Our goal here is an in-plane stress of -14.1 GPa for Nb2CrWN4 (Amm2), within 1.0 GPa. We vary the biaxial strain in the (001) plane and calculate each setting with PET-OMat-S in UPET. We can only run calculations at -2, -1, +1 and +2 %, so those are the settings we have to work with.

We begin with +1 %, which gives 6.3 GPa.

Right now we are too high. Here the physics helps: more stretching needs more tensile stress. That points us to -2 %, which gives -14.5 GPa.

We are within the tolerance now, so we can stop. In total it takes two runs.